### Finding the thickness of a film with (11-20) faces that gives ZnHgTeSe (P3m1) the wanted electron affinity

The question here is what thickness of a film with (11-20) faces brings the electron affinity of ZnHgTeSe (P3m1) to 4.433 eV, to within 0.020 eV. Calculations with HSE03 in VASP 6.6.1 answer it. The crystal structures were relaxed with r2SCAN beforehand. Calculations were possible at 6.5, 8.6, 10.8 and 12.9 Å, and at no other settings.

First run at 10.8 Å: 4.312 eV.

The value is below the target, but one run says nothing about the slope. A second run at 6.5 Å gives 3.973 eV.

The result got worse, so the next run is on the other side, at 12.9 Å, with 4.435 eV.

This one is inside the tolerance, and the search ends with three runs.